A target lattice parameter b of 8.465 Å, with a tolerance of 0.010 Å, is set for CdCu2SnSe4 (I-42m). The required share of Cu replaced by Ag is located by calculations with PBEsol in VASP. The available settings are limited to 0, 25, 50, 75 and 100 %.

A first run is made at 50 % and gives 8.407 Å.

The value lies below the target. To establish the direction, a further run is made at 0 %, which gives 8.228 Å.

A linear estimate from the last two runs places the target at about 66 %. The run is made at 75 %, the nearest available setting, and gives 8.435 Å.

The direction of the last step was correct, though not sufficient. At 100 %, further along, 8.472 Å is obtained.

The result is close enough to 8.465 Å, so the search is ended. In total, four runs were made.

Interpolation between the runs places exactly 8.465 Å at about 95.3 %.